One at a time, 11 crystals that contain cadmium are examined with SevenNet-l3i5 in SevenNet to find a crystal whose shear modulus comes to 15 GPa, within 1 GPa.

Each candidate's mean nearest-neighbour distance is known from earlier work of this kind and is shown in the following table.

\begin{tabular}{lrr}
\hline
candidate & structure & mean nearest-neighbour distance (Å) \\
\hline
Zn3CdSO3 & Pm & 2.06 \\
ZnCd5Te3Se3 & Cm & 2.70 \\
Ba2SrCdFe2O6 & C2/m & 2.22 \\
MgGa3InCdO8 & R3m & 2.05 \\
CdAu3P6 & C2 & 2.30 \\
Sr5CdO6 & Pmmm & 2.54 \\
Mg3CdCu2Te6 & Pm & 2.73 \\
Cd2Hg2SeS3 & Cm & 2.60 \\
CdSnN2 & P3m1 & 2.12 \\
Rb2Cd8As3P3 & P2/m & 2.76 \\
MgZn2Cd3Te6 & P31m & 2.76 \\
\hline
\end{tabular}

Previous results for crystals that contain cadmium reveal that the mean nearest-neighbour distance and the shear modulus tend to move in opposite directions, those with a larger mean nearest-neighbour distance mostly having a lower shear modulus. This helps to narrow the search.

Beginning with Ba2SrCdFe2O6, the shear modulus is found to be 45 GPa. With the value above the target, Mg3CdCu2Te6 is chosen for its larger mean nearest-neighbour distance of 2.73 Å. Its result is 11 GPa. A linear estimate from the last two results gives a mean nearest-neighbour distance of about 2.67 Å. ZnCd5Te3Se3 is nearest among those left. Its mean nearest-neighbour distance is 2.70 Å, and it gives 13 GPa. The result falls short of the target, and the search turns to a smaller mean nearest-neighbour distance. The choice is Cd2Hg2SeS3, at 2.60 Å, which yields 14 GPa. This crystal is therefore the one sought, and the search ends here.